Can one of 10 crystals of space group P-3m1 reach a minimum direct gap of 1.77 eV? A match within 0.09 eV counts. We test candidates one after another with rSCAN, run in GPAW. Before these calculations, the structures had been relaxed with r2SCAN. One property is known from the start: the mean atomic mass. The table lists it for every candidate.

| candidate | mean atomic mass (u) |
|---|---|
| Li2HfN2 | 44 |
| YIn5N6 | 62 |
| Pb3Se2S | 135 |
| YGa5N6 | 43 |
| YAl5N6 | 26 |
| Pb3Te2Se | 159 |
| Ge3Te2Se | 92 |
| Si2Ge | 43 |
| Li2TiN2 | 18 |
| Li2SnN2 | 32 |

For crystals of space group P-3m1, earlier results point one way. When the mean atomic mass is higher, the minimum direct gap is mostly smaller. That helps decide which candidate to try. The first candidate is Pb3Se2S. Its minimum direct gap comes out at 0.61 eV. That falls short. Next is Ge3Te2Se, whose mean atomic mass is lower at 92 u. The calculation yields 0.25 eV. The result for Ge3Te2Se moved away from the target, against the rule of thumb. So the mean atomic mass is not all that counts. The search goes on. To bring the value up, we need a lower mean atomic mass. Li2TiN2 has 18 u and gives 1.75 eV. This is the crystal the search was looking for.